The task is to find the biaxial strain in the (100) plane at which TiSiO4 (I4_1md) has an effective electron mass of 1.924 mₑ, to within 0.010 mₑ. The calculations use PBE in VASP. Only the settings -1.5, -0.75, 0, +0.75 and +1.5 % are available for runs.

The first run, at +0.75 %, gives 2.035 mₑ. This is too high, and one run does not show which way to go. A second run at -0.75 % gives 1.928 mₑ. The result lies within the tolerance, and the target of 1.924 mₑ is met after two runs.